The question is which of 15 crystals that contain potassium has a formation energy of -0.67 eV/atom, within 0.08 eV/atom. The formation energy is calculated with PBE in the unnamed code, one candidate at a time.

Earlier calculations give the volume per atom for each candidate, as shown below.

```
candidate,structure,volume per atom (Å³)
K4ZnAs2,R-3m,37.5
KSbSe2,P2/c,34.6
KTi2AlO6,P4/mmm,11.5
K2Ag2GeSe4,Fddd,29.2
K4Cd2CS2,P4/mmm,27.8
KBa3Ru2O9,P6_3/mmc,17.0
K4TaSbO6,P3,17.9
K2SnPbBr6,P4/mmm,41.6
Cs9K3In2As6,Pm,41.8
RbKCu2O3,R-3m,25.4
KYHf2O6,Fm-3m,14.0
KInP2S7,C2,27.4
CsKBa4As2Br4,Imm2,40.8
K5LiS6,Amm2,30.1
KAgPdBr4,Pmmm,31.4
```

For crystals that contain potassium, earlier calculations indicate that the formation energy is mostly higher where the volume per atom is larger. The search made use of this.

Starting with K5LiS6, the calculation gives a formation energy of -0.89 eV/atom. The result lies below the target, and the search moves to a larger volume per atom. For KAgPdBr4 (31.4 Å³) the calculation yields -0.77 eV/atom. The value being too low, the search turns to KSbSe2, which has a larger volume per atom (34.6 Å³). Its calculated value is -0.71 eV/atom. This crystal is therefore the one that was sought, and the search ended there.